The aim is to find the biaxial strain in the (001) plane that brings the density of Fe3Co (P4/mmm) to 8.07 g/cm³ within 0.01 g/cm³. We calculate this with EAM in LAMMPS. We compute this quantity only at -1.5, -0.75, 0, +0.75 and +1.5 %.

We start at 0 % and obtain 8.15 g/cm³. The value so far is too high. Since stretching a crystal usually lowers its density, the next run uses +0.75 %, which gives 8.11 g/cm³. The straight line through the two most recent points crosses the target at roughly +1.50 %. Running at +1.5 %, as close as the settings allow, gives 8.07 g/cm³. The result meets the tolerance, and no further runs are needed.